We determine the biaxial strain in the (0001) plane at which the density of InAlN2 (R3m) reaches 5.51 g/cm³ to within 0.01 g/cm³, using PET-MAD-S 1.6 calculations performed with UPET 0.3.1. Runs could be performed exclusively at -1, -0.5, 0, +0.5 and +1 %, and no intermediate settings were considered.

The search starts at 0 % and returns 5.47 g/cm³. The value obtained so far is too low. Since stretching a crystal usually lowers its density, the next run used -1 %, which gave 5.55 g/cm³.

A straight line through the last two runs reaches the target at approximately -0.50 %. The nearest available setting, -0.5 %, gives 5.51 g/cm³. This falls within the tolerance, and the search is accordingly concluded.